Using GPAW 26.7.0 with PBE, we looked for the pressure at which K2S (antifluorite) attains a mean nearest-neighbour distance of 3.0647 Å, accepting results within 0.0100 Å. Runs are available at 0, 2, 4, 6 and 8 GPa and at no other settings.

At 0 GPa, the starting point, the result is 3.2225 Å. The value so far is too high. Since pressure usually brings the atoms closer together, the next run moved to 2 GPa, which gave 3.1298 Å. Following a straight line through the two most recent runs, we expect the target around 3.4 GPa. At 4 GPa, the nearest available setting, we obtain 3.0629 Å. This is within the tolerance of the target value, so the search ends here after three runs.

The runs are gathered below, in the same order in which they were performed.

```
pressure (GPa)  mean nearest-neighbour distance (Å)
0                                            3.2225
2                                            3.1298
4                                            3.0629
```